**Screening crystals of space group P4/nmm for a chosen density**

The task is to find which of 9 crystals of space group P4/nmm reaches a density of 3.672 g/cm³ ±0.400 g/cm³. Candidates are run one by one with PBE in the unnamed code.

For all candidates the mean atomic mass is known already:

```json
[
  {"candidate": "WS", "mean atomic mass (u)": 107.95},
  {"candidate": "GdRuAsO", "mean atomic mass (u)": 87.31},
  {"candidate": "ZrMo3C", "mean atomic mass (u)": 78.22},
  {"candidate": "TiH5", "mean atomic mass (u)": 8.82},
  {"candidate": "In6As", "mean atomic mass (u)": 109.12},
  {"candidate": "AlAu2", "mean atomic mass (u)": 140.31},
  {"candidate": "SiSb2", "mean atomic mass (u)": 90.54},
  {"candidate": "ZrSiO", "mean atomic mass (u)": 45.10},
  {"candidate": "KBeBr", "mean atomic mass (u)": 42.67}
]
```

Earlier results for crystals of space group P4/nmm show that a higher mean atomic mass mostly goes with a higher density, which guides the choice here.

1. Starting with AlAu2: 12.878 g/cm³.
2. Above the target. A lower mean atomic mass is tried with KBeBr (42.67 u), which gives 1.485 g/cm³.
3. Too low. A higher mean atomic mass should help, so the next candidate is ZrMo3C, with a mean atomic mass of 78.22 u. It gives 8.708 g/cm³.
4. Joining the last two results by a straight line, the target falls at a mean atomic mass of about 53.43 u. Next is ZrSiO, at 45.10 u: 5.593 g/cm³.

Short answer: no hit. If the results so far and the search rule hold, the wanted crystal should have its mean atomic mass between 42.67 u and 45.10 u, and the untried candidates all lie outside that range. Closest result: ZrSiO with 5.593 g/cm³.